# CdP2 (Pna2_1): locating a target lattice parameter a as a function of pressure

The pressure required for the lattice parameter a of CdP2 (Pna2_1) to reach 9.920 Å, within a tolerance of 0.008 Å, is located by a series of r2SCAN runs in VASP. Runs could be performed at 0, 1, 2, 3 and 4 GPa only.

An initial run at 0 GPa yields 9.937 Å.

Because pressure usually shortens the lattice parameters and the current value was too high, 1 GPa was chosen for the next run, giving 9.897 Å. No setting meets the tolerance. The neighbouring settings 0 GPa and 1 GPa give results either side of the target of 9.920 Å, but neither lies close enough. The nearer is 0 GPa, with 9.937 Å, and a straight line between the two results reaches 9.920 Å at about 0.4 GPa.